The aim is to find, among 11 crystals that contain phosphorus, one whose estimated Vickers hardness is 2.9 GPa to within 0.1 GPa. Each candidate is calculated in turn with GFN1-xTB, using tblite.

From earlier calculations, the mean nearest-neighbour distance is already known for every candidate:

```
candidate           mean nearest-neighbour distance (Å)
Al3Ga3As5P (Cm)                                   2.421
AlGa7As6P2 (R3)                                   2.423
AlGa3In6P10 (C2)                                  2.492
Al2Ga2InP5 (Imm2)                                 2.423
AlGa3SbP3 (P3m1)                                  2.433
Al4As3P (I-42m)                                   2.386
In6SbAsP4 (Cm)                                    2.600
In6AsP5 (P3m1)                                    2.589
Al4GaP5 (I-4)                                     2.405
B8P3N5 (Cm)                                       1.673
Al2Ga2SbAsP2 (P-4)                                2.424
```

Past results for crystals that contain phosphorus point the way: a larger mean nearest-neighbour distance has mostly come with a lower estimated Vickers hardness, and the choice follows from that.

To start, we calculate Al3Ga3As5P and get 4.6 GPa. Being too high, this points towards a larger mean nearest-neighbour distance. The candidate AlGa3In6P10, with a mean nearest-neighbour distance of 2.492 Å, gives 4.6 GPa. The result is too high, so the next mean nearest-neighbour distance should be larger. In6AsP5 has 2.589 Å. It gives 3.5 GPa. The value lies above the target, and In6SbAsP4, whose mean nearest-neighbour distance of 2.600 Å is larger, is tried next. The result is 2.9 GPa. So this is the one, and no further candidates need checking.